Finding the biaxial strain in the (11-20) plane that gives In2SbP (P3m1) a target volume per atom

For In2SbP (P3m1), we search for the biaxial strain in the (11-20) plane that gives a volume per atom of 29.902 Å³ within 0.040 Å³, using PBEsol in VASP. For this question, the data set offers runs at -0.5, 0, +0.5 and +1 % and nowhere else.

Starting at +0.5 %, the calculation gives 30.006 Å³. The current value is too high, and stretching a crystal usually gives it more volume. The search therefore continues with -0.5 %, where it finds 29.652 Å³. From a linear estimate through the last two points, the target lies near +0.21 %. We take 0 %, the nearest setting, and get 29.827 Å³. The search ends without a match. The target of 29.902 Å³ lies between the results for the neighbouring settings 0 % and +0.5 %, yet both miss the tolerance. Of the two, 0 % comes closest with 29.827 Å³. Linear interpolation puts the target at roughly +0.21 %.